### Finding a chosen band gap among crystals that contain tin

Target: a band gap of 3.250 eV, within 0.100 eV, for one of 13 crystals that contain tin. Calculations are done one at a time with WC in Quantum ESPRESSO. Geometries come from an earlier relaxation with PBE.

Known mean atomic masses of the candidates:

| candidate | mean atomic mass (u) |
|---|---|
| HfSi2SnO8 (C2) | 40.1 |
| TiSnPb2O6 (Pmm2) | 67.7 |
| SnO2 (P3_221) | 50.2 |
| Ca3SnO (Pm-3m) | 51.0 |
| CdSnSbN (P3m1) | 91.7 |
| Cs2Sn2I3Br3 (Pmmm) | 112.4 |
| ZrSnPb2O6 (P4/mmm) | 72.0 |
| Si2GeSnO8 (C2) | 31.3 |
| HfSi2SnO8 (I-4m2) | 40.1 |
| Hf3SnO8 (Amm2) | 65.2 |
| Sr2ZrSnO6 (P4/mmm) | 48.1 |
| Ba2TiSnO6 (Amm2) | 53.7 |
| CsRbSnCl6 (F-43m) | 61.1 |

Choice of candidate uses a trend from earlier results: among crystals that contain tin, those with a higher mean atomic mass mostly have a smaller band gap.

For Hf3SnO8, taken first, the band gap is 2.737 eV. The result lies below the target. The next candidate therefore has a lower mean atomic mass: Ba2TiSnO6, at 53.7 u, which gives 1.823 eV. Ba2TiSnO6 does not fit the trend and moves the value away from the target. The mean atomic mass cannot be the whole story. To bring the value up, Si2GeSnO8 is chosen (mean atomic mass 31.3 u, lower). Result: 3.292 eV. That matches. Search done after three runs.